### Locating a desired density among crystals of space group Pm

Among 11 crystals of space group Pm, we searched for one with a density of 3.620 g/cm³, within 0.100 g/cm³, calculating the density with r2SCAN in the unnamed code for one candidate at a time. The previously known mean atomic mass of the candidates is tabulated below.

```
candidate      mean atomic mass (u)
Ba4ZnCd3Se4O4                  83.2
Hf2Ti5IrSi8                    63.3
TaNbSb2O10                     48.4
SiGe4Sn2Pb                     95.4
Al4SeS3                        35.4
YGa3N4                         44.3
Al3Ga2InSb6                    88.8
HfTiNb3Ru5                    101.0
AlInBiAs                      106.4
Al3Ga2InP6                     43.4
AlGa                           48.4
```

The selection relied on a trend observed earlier for crystals of space group Pm: where the mean atomic mass was higher, the density was mostly higher as well. First, 5.864 g/cm³ was obtained for TaNbSb2O10. As the result was too high, Al4SeS3 followed, with a lower mean atomic mass of 35.4 u. It gave 2.444 g/cm³. A straight line through the last two results placed the target at a mean atomic mass of about 39.9 u. Of the remaining candidates, Al3Ga2InP6 came closest, with 43.4 u, and gave 3.393 g/cm³. Drawing a straight line through the last two results gave an estimated mean atomic mass of about 45.3 u. The closest remaining candidate was YGa3N4, with 44.3 u, which gave 5.686 g/cm³. The search terminated after four runs without identifying the wanted crystal. Its mean atomic mass was constrained by the results and the guiding rule to lie between 43.4 u and 44.3 u, yet the untried candidates all lay outside this range. The result closest to it was 3.393 g/cm³, obtained for Al3Ga2InP6.